**Selecting from crystals that contain boron a crystal with a chosen density**

Which of 9 crystals that contain boron reaches a density of 2.73 g/cm³, within 0.10 g/cm³, is settled by calculation. With PBE in VASP, the candidates are treated one at a time. For every candidate the mean atomic mass is already known, and the table below lists it.

| candidate | mean atomic mass (u) |
|---|---|
| Mn3B4 (Cm) | 29.72 |
| SiB (Pmmm) | 19.45 |
| SiB6 (Cmmm) | 13.28 |
| ZrB (R-3m) | 51.02 |
| Hf3B2 (Pm-3m) | 111.42 |
| Sc2BSb3 (Cmc2_1) | 77.67 |
| LiBH3 (cubic perovskite) | 4.15 |
| AlBSb3P2 (P4/mmm) | 66.43 |
| Si4BN3 (P1) | 20.65 |

Earlier results for crystals that contain boron show that those with a higher mean atomic mass mostly have a higher density. This guides the choice of the next candidate.

The first candidate is Mn3B4, whose density comes out as 5.97 g/cm³. Since the value is too high, the next candidate is LiBH3, with a lower mean atomic mass of 4.15 u. Its result is 1.17 g/cm³. The two latest results, taken on a straight line, point to a mean atomic mass of roughly 12.46 u. We choose SiB6, whose mean atomic mass of 13.28 u is the nearest remaining, and obtain 2.70 g/cm³. The result meets the target of 2.73 g/cm³ within the tolerance, and this crystal is the one sought.